This search asks which biaxial strain in the (0001) plane gives ZnSiN2 (R-3m) a mean nearest-neighbour distance of 1.9737 Å, with a tolerance of 0.0020 Å. The answer comes from a series of calculations with PBEsol in VASP. Only -1.6, -0.8, 0, +0.8 and +1.6 % are available as settings for the runs, and any answer must be chosen from among them.

Our first calculation, at 0 %, yields 1.9863 Å.

Since the result so far is too high and since stretching a crystal usually moves its atoms apart, the sensible next step is -1.6 %. Running it gives 1.9688 Å.

The last two runs define a straight line that crosses the target at around -1.15 %. At -0.8 %, the closest setting to that, the result is 1.9775 Å.

No setting hits the target 1.9737 Å within the tolerance. It lies between the results for -1.6 % and -0.8 %, two neighbouring settings, and -0.8 % is the nearer of them, with 1.9775 Å. A straight line between those two results would meet the target at about -1.15 %.